Question: at which pressure does the volume per atom of AlCuO2 (P6_3/mmc) reach 9.333 Å³, within 0.030 Å³? We answer it with calculations using PET-OMAD-S in UPET. The available settings are 0, 4, 8 and 12 GPa. There are no runs at any other setting.

First run, at 0 GPa: 9.923 Å³. Current value: too high. The physics says that pressure lowers the volume per atom, so the next setting is 4 GPa, and it yields 9.705 Å³. A straight line through the last two runs reaches the target at about 10.8 GPa. The nearest available setting is 12 GPa, which gives 9.327 Å³. That is close enough to 9.333 Å³, within the tolerance, so the search ends after three runs.

The table lists every run described above, in the order in which they were made.

| pressure (GPa) | volume per atom (Å³) |
|---|---|
| 0 | 9.923 |
| 4 | 9.705 |
| 12 | 9.327 |